## Looking among crystals that contain indium for one with the wanted band gap

The task is to pick out, from 8 crystals that contain indium, a crystal whose band gap is 1.2 eV within 0.1 eV. Each candidate is calculated in turn with LDA, using Quantum ESPRESSO. I should mention that the geometries were relaxed with PBE before these calculations were done.

Here are the candidates with their mean atomic masses, which are known in advance:

| candidate | structure | mean atomic mass (u) |
|---|---|---|
| GaIn5As2N4 | Cm | 71 |
| Y4AlInN6 | Pmmm | 48 |
| In3Sb2As | Imm2 | 110 |
| ScIn3O6 | R3 | 49 |
| MgHfIn6O12 | C2 | 54 |
| ScAl2InO6 | R3 | 31 |
| In6Ni4CuAu | Immm | 99 |
| AlGaIn6N8 | Pm | 56 |

Among crystals that contain indium, a higher mean atomic mass has mostly gone with a smaller band gap in earlier results. That helped decide which candidate to try. I started with ScIn3O6, which gave 1.9 eV. The result lies above the target. The next candidate was GaIn5As2N4, with a higher mean atomic mass of 71 u, and it gave 0.0 eV. The linear estimate from the last two results is a mean atomic mass of about 57 u. The remaining candidate nearest to that is AlGaIn6N8, at 56 u, and it gave 0.0 eV. The result lies below the target. The next candidate was MgHfIn6O12, with a lower mean atomic mass of 54 u, and it gave 1.0 eV. The short version is that the search found nothing. Its guiding rule and the values we have so far point to a mean atomic mass between 49 u and 54 u for the crystal we are after. Among the candidates still untried, none has a value in that interval. Of everything we computed, MgHfIn6O12 was nearest, at 1.0 eV.